The question was at which strain along [110] under uniaxial stress Ti2N (rutile) would have a phonon-limited resistivity at 300 K of 21.0 μΩ cm, to within 0.1 μΩ cm. Calculations with PBEsol in the unnamed plane-wave code were used to answer it. We were able to run the calculations at 0, +0.8, +1.6 and +2.4 % and at no other settings.

The search began at +0.8 %, with a result of 21.8 μΩ cm.

The value was above the target. Since one run could not show the direction, a second run was made at +2.4 %, which gave 23.8 μΩ cm.

The last two runs, joined by a straight line, pointed to about +0.16 %. Since the nearest available setting was 0 %, the run was made there. It gave 21.0 μΩ cm.

Since this lay within the tolerance, no further runs were needed, and three runs had been made in total.

The table below gives every run that was made, in the order in which it was done.

```
strain (%)	resistivity from phonons at 300 K (μΩ cm)
0.8	21.8
2.4	23.8
0	21.0
```